The search looks among 11 crystals of space group F-43m that contain iodine for one with a density of 4.58 g/cm³, within 0.10 g/cm³. Each candidate is calculated in turn with PBE in VASP.

Each candidate's mean atomic mass is known beforehand, as listed below.

| candidate | mean atomic mass (u) |
|---|---|
| BaHgI4 | 140.92 |
| Tl2I5 | 149.04 |
| ScTeI4 | 113.36 |
| NaTmI4 | 116.59 |
| KI2 | 97.63 |
| Na4IN | 38.81 |
| KPrI4 | 114.60 |
| NdPbI4 | 143.17 |
| Na4BI | 38.28 |
| HoSiI4 | 116.77 |
| TmI4 | 135.31 |

The search was guided by earlier results for crystals of space group F-43m that contain iodine. In these, the density is mostly higher where the mean atomic mass is higher.

The first calculation, for BaHgI4, gives 5.35 g/cm³. The result is too high. The next crystal, NaTmI4, has a lower mean atomic mass of 116.59 u. It yields 4.63 g/cm³. This is the crystal that was looked for. No further crystals were checked.